For Co4Ni3Cu (Pmmm), we search for the pressure at which the lattice parameter a equals 3.375 Å within 0.001 Å. All runs use LDA in VASP. Runs are possible at 0, 2, 4 and 6 GPa, and at no other setting.

We start at 0 GPa and obtain 3.400 Å. We know that pressure usually shortens the lattice parameters. With the current value too high, this points to 4 GPa, which yields 3.383 Å. The linear estimate from the last two runs points to about 5.9 GPa. We run at 6 GPa, the closest available setting, and obtain 3.375 Å. We accept this result, since it falls within the tolerance around the target 3.375 Å. The search ends after three runs.